The aim here is to find the strain along [010] under uniaxial stress at which HfTaMoC3 (C2/c) attains a mean nearest-neighbour distance of 2.2215 Å, to within 0.0010 Å. The answer comes from calculations with PBE, run in VASP 6.6.1. Calculations are available only at the following settings: -2, -1, 0, +1 and +2 %.

An initial run is made at 0 %, and it gives 2.2189 Å. It is well established that stretching a crystal usually moves its atoms apart. As the current result was too low, the setting +2 % was the sensible next choice, and it returned 2.2266 Å. On a linear estimate from the last two runs, the target lies near +0.7 %. The nearest setting on offer is +1 %, with a result of 2.2237 Å. This search finds no suitable setting. The results for the neighbouring settings 0 % and +1 % enclose 2.2215 Å, though neither comes within the tolerance. The nearer result belongs to +1 %, at 2.2237 Å, and a linear interpolation between the pair meets the target at about +0.5 %.